Calculations with LDA, run in Quantum ESPRESSO, are made one candidate at a time to find which of 10 crystals of four elements reaches an effective hole mass of 3.17 mₑ, within 0.10 mₑ. Before these calculations, all structures were relaxed with PBE+D3(BJ). Below, the minimum direct gap of each candidate is given as found in earlier calculations.

<table>
<tr><th>candidate</th><th>minimum direct gap (eV)</th></tr>
<tr><td>HfTi3N4Cl4 (Cmm2)</td><td>0.7</td></tr>
<tr><td>Cs2CaH2Cl2 (P4/mmm)</td><td>3.6</td></tr>
<tr><td>Zr2BrN2Cl (R3m)</td><td>2.0</td></tr>
<tr><td>Al4TeSe2S (R3m)</td><td>1.1</td></tr>
<tr><td>LaNbN2Cl2 (R3m)</td><td>1.8</td></tr>
<tr><td>W3MoSe2S6 (Imm2)</td><td>1.2</td></tr>
<tr><td>Ga4TeSe2S (R3m)</td><td>0.4</td></tr>
<tr><td>W3MoSe2S6 (P3m1)</td><td>1.1</td></tr>
<tr><td>ZrTi3N4Cl4 (Cmm2)</td><td>0.7</td></tr>
<tr><td>MgAl2Se2S2 (R-3m)</td><td>2.1</td></tr>
</table>

For crystals of four elements, earlier results suggest that the minimum direct gap and the effective hole mass tend to rise together. Candidates with a larger minimum direct gap are therefore expected to have a larger effective hole mass.

The search begins with Al4TeSe2S. Its effective hole mass is 0.30 mₑ. Too low. A larger minimum direct gap should help, so Cs2CaH2Cl2 (3.6 eV) comes next and yields 3.16 mₑ. This crystal is the one that was looked for, and the search ends here.